Calculations with r2SCAN in GPAW 26.7.0 are used to search 13 crystals that contain selenium for one whose minimum direct gap comes to 2.08 eV, allowing a deviation of 0.08 eV, with one candidate calculated at a time. The calculations start from crystal structures that had already been relaxed with PBE. The mean atomic mass of each candidate is already known and is listed in the table below.

| candidate | mean atomic mass (u) |
|---|---|
| TlBiSeS (C2/m) | 131 |
| LaAgSeO (P3m1) | 85 |
| ZnCdSe2 (R3m) | 84 |
| ZnAl2Se4 (spinel) | 62 |
| HfSe2 (P4_2/nmc) | 112 |
| SrAgSeBr (P4/nmm) | 89 |
| Mn2TeSe (P-6m2) | 79 |
| Cd3Se2S (P3m1) | 88 |
| Zn3Cd5SeS7 (P3m1) | 66 |
| MgZnSeS (P3m1) | 50 |
| ScBiSeO2 (I4mm) | 73 |
| MgZnSe2 (R3m) | 62 |
| Cd2HgTe2Se (I-4m2) | 127 |

Earlier results for crystals that contain selenium show that those with a higher mean atomic mass mostly have a smaller minimum direct gap, and this trend guides the choice of candidates.

The first crystal calculated is Mn2TeSe, which gives 1.19 eV. This falls short of the target, and the search therefore turns to a crystal with a lower mean atomic mass, namely MgZnSeS (50 u). Its result is 2.47 eV. Because the value exceeds the target, ZnAl2Se4 is tried next, since its mean atomic mass of 62 u is higher. It returns 2.04 eV. This is accordingly the crystal that the search set out to find.